This search looks for the share of Na replaced by Li at which the mean nearest-neighbour distance of NaGaS2 (I-42d) hits 2.3680 Å to within 0.0030 Å, using PBEsol as implemented in GPAW. The setup allows runs at 0, 25, 50 and 75 % and at nothing in between.

The first run, at 0 %, gives 2.4129 Å. With the first run at an end of the range and its value too high, there is just one side left to search. Next in line is 25 %, giving 2.3900 Å. A linear estimate from the last two runs points to about 49 %. We run at the closest available setting, 50 %, and get 2.3699 Å. That meets the target of 2.3680 Å within the tolerance, so no further runs are needed.

All runs from the steps above are gathered here in order of execution.

| share replaced (%) | mean nearest-neighbour distance (Å) |
|---|---|
| 0 | 2.4129 |
| 25 | 2.3900 |
| 50 | 2.3699 |